Among 10 crystals of three elements, one with an effective electron mass of 0.250 mₑ, within 0.030 mₑ, is sought. Each candidate gets a separate PBEsol calculation in SIESTA 5.4.2. All calculations use structures previously relaxed with r2SCAN.

For each candidate, the band gap from earlier calculations is as follows:

```
candidate,band gap (eV)
Ti2Si3C5 (R3m),0.9
Sc4In3N7 (C2/m),0.9
Si10GeSn (Cm),0.4
MgZn4O5 (I-4m2),1.2
Y4SiO8 (C2/m),3.3
AlIn3N4 (Pm),0.4
Sc3GaO6 (R3),4.2
Li2PbF6 (P321),3.3
MgSiO3 (Imm2),4.6
Si3GeO8 (P3m1),5.0
```

Earlier results for crystals of three elements show that a larger band gap mostly goes with a larger effective electron mass. This guides the choice. The first candidate is Sc4In3N7, with an effective electron mass of 0.495 mₑ. A smaller band gap should lower the result, so Si10GeSn (0.4 eV) follows and gives 0.256 mₑ. The search ends here. This crystal meets the target of 0.250 mₑ.